**Searching films that contain aluminium for a chosen ionisation energy**

In this example, the question is which of 12 films that contain aluminium has an ionisation energy of 5.295 eV, within 0.050 eV. We calculate the ionisation energy for one candidate at a time, using PBE in VASP.

Since the band gap of each candidate was calculated earlier, we can list it right away:

```
candidate           crystal structure    film  band gap (eV)
AlGa2As2P(11-20)                 P3m1   4.0 Å           1.82
Al2Ga2InAs5(11-20)                R3m   4.1 Å           1.73
Al4Sb2AsP(11-20)                  R3m   4.2 Å           1.73
Al4GaP5(11-20)                    R3m   3.9 Å           2.20
YSc2AlN4(010)                    C2/m   8.0 Å           0.96
AlIn2SbP2(010)                   Imm2   4.3 Å           0.86
Al3PN2(110)                    Cmc2_1   5.0 Å           1.96
AlGaTlP3(010)                    Imm2   4.0 Å           1.37
Al3GaPN3(11-20)                  P3m1   4.9 Å           1.38
Al4SbAs3(11-20)                   R3m  10.4 Å           0.58
Al2InSb3(11-20)                  P3m1   6.7 Å           0.17
AlGa2P3(010)                     Imm2  11.7 Å           1.18
```

Among films that contain aluminium, those with a larger band gap have mostly shown a higher ionisation energy in earlier results. That rule guides the choice here. The first candidate is YSc2AlN4(010), and its ionisation energy comes out as 3.380 eV. That falls short, so the next candidate is Al4GaP5(11-20), with a larger band gap of 2.20 eV. Its result is 5.949 eV. From the last two results, a linear estimate points to a band gap of roughly 1.88 eV. We try AlGa2As2P(11-20), whose band gap of 1.82 eV is nearest, and obtain 5.473 eV. The value lies above the target. A crystal with a smaller band gap is therefore next: Al4Sb2AsP(11-20), whose band gap is 1.73 eV. It gives 5.434 eV. That is too high, so next is a crystal with a smaller band gap: AlGaTlP3(010), at 1.37 eV. It gives 5.278 eV. This crystal matches the target, which ends the search after five runs.